## Finding the pressure at which Si3GeC4 (R3m) reaches a target lattice parameter a

We want a lattice parameter a of 2.849 Å for Si3GeC4 (R3m), within 0.004 Å. The setting to change is the pressure. All runs are PBEsol calculations in VASP. The available settings are 0, 5, 10, 15 and 20 GPa. Runs at any other setting are not possible.

Our first calculation is at 0 GPa. It yields 2.935 Å. From physics we know that pressure usually shortens the lattice parameters. The current value is too high, so we move to 10 GPa. The result is 2.881 Å. The linear estimate from the last two runs is about 15.9 GPa. The closest setting we can use is 15 GPa. There the result is 2.858 Å. We moved the right way but not far enough. At 20 GPa we get 2.836 Å. There is no setting between 15 GPa and 20 GPa. The target, 2.849 Å, falls between their results, but neither is close enough. The best we can do is 15 GPa, which gives 2.858 Å. If the value changed linearly between the two, it would reach the target at about 17.0 GPa.